We seek, among 10 point defects in crystals that contain tantalum, a crystal whose change in volume per atom is 1.93 %, to within 0.20 %. Candidates are calculated one after another with rSCAN in VASP.

The distance to the site's neighbours of each candidate has been calculated before. The table that follows reports these results.

```
candidate	crystal structure	defect	mean distance to neighbours (Å)
TaTeF2	P4/mmm	Sb-doped, cell of 32 atoms	2.67
TiTaNbN3	P-6m2	25% Bi	2.80
TaInS2	P-6m2	Br-doped, cell of 36 atoms	2.63
TaMoC2	P-6m2	25% Nb	2.27
TaNbC2	R-3m	Zr-doped, cell of 28 atoms	2.28
K2TaSbO6	P4/mmm	16.7% N	2.02
TiTaSi4	P2_1/m	6.25% Bi	2.78
Ta3SiC2	P6_3/mmc	25% B	2.25
Ta5Si3	I4/mcm	16.7% Sb	2.73
Ta2W3CN4	P-6m2	P-doped, cell of 40 atoms	2.33
```

For point defects in crystals that contain tantalum, previous results link the two properties. A larger distance to the site's neighbours usually comes with a larger change in volume per atom. This guides the choice.

A first calculation for Ta5Si3 with 16.7% Sb gives a change in volume per atom of 3.98 %. The result exceeds the target. We therefore turn to P-doped Ta2W3CN4, whose distance to the site's neighbours of 2.33 Å is smaller. Its value is 1.88 %. This value is close enough to the target of 1.93 %. The search among the crystals ends here.